Target: volume per atom of NiPtSiGe (P2_1/m) equal to 13.797 Å³ ± 0.010 Å³, varying the biaxial strain in the (100) plane. Method: PET-OMAD-S, run in UPET. Runs can be performed at -2.25, -1.5, -0.75 and 0 %, and at no other setting.

Run 1: at 0 %, result 14.025 Å³.
Present result: too high. Relevant relation: stretching a crystal usually gives it more volume. Next setting: −0.75 %. Result at −0.75 %: 13.939 Å³.
From the last two runs a linear estimate gives about −1.99 %, so the next run is at −2.25 %, the nearest setting to it. It returns 13.791 Å³.
The deviation from 13.797 Å³ is within the tolerance. The search is complete after three runs.

All runs described above are listed below in the order in which they were made.

```json
[
  {"strain (%)": 0, "volume per atom (Å³)": 14.025},
  {"strain (%)": -0.75, "volume per atom (Å³)": 13.939},
  {"strain (%)": -2.25, "volume per atom (Å³)": 13.791}
]
```